## Adjusting the uniaxial stress of SrRuO3 (I4/mcm) by varying the strain along [100] under uniaxial stress

To determine the strain along [100] under uniaxial stress at which SrRuO3 (I4/mcm) attains a uniaxial stress of -1.6 GPa, within 0.3 GPa, a series of SevenNet-0 calculations was carried out in SevenNet 0.13.0. Calculations are available only at -2.4, -1.2, +1.2 and +2.4 %, so the search is confined to these settings.

At -2.4 %, the initial run yields -3.0 GPa.

It is known that more stretching needs more tensile stress. As the result so far was too low, the search continued with -1.2 %, yielding -1.5 GPa.

This lies within the tolerance, and the search ended there.